Target: a band gap of 2.05 eV, within 0.10 eV. Candidates: 8 crystals of space group R3. Method: LDA in VASP 6.6.1, one candidate per run. Known values of the volume per atom, from previous calculations, for all candidates:

| candidate | volume per atom (Å³) |
|---|---|
| MgZnSn2O6 | 11.068 |
| Al5GaN6 | 10.412 |
| MgSnBi2O6 | 12.828 |
| Ag2BiAsO6 | 12.707 |
| LiHf2BiO6 | 12.441 |
| Ti4Si3Ge | 14.752 |
| Ag2BiPO6 | 12.125 |
| Ag2BiSbO6 | 13.398 |

Among crystals of space group R3, a larger volume per atom has mostly gone with a smaller band gap in earlier results. The search uses this as a guide. The first candidate is Ag2BiSbO6. Its band gap comes out as 0.00 eV. The result falls short of the target. Next comes Ag2BiPO6, whose volume per atom is smaller at 12.125 Å³. Result: 0.00 eV. The value is too low. The candidate Al5GaN6 has a smaller volume per atom, 10.412 Å³, and its result is 3.93 eV. Linear estimate from the last two results: a volume per atom of about 11.231 Å³. The closest remaining candidate is MgZnSn2O6, at 11.068 Å³. Result: 2.07 eV. The crystal meets the criterion, so no further candidate is needed. Total: four runs.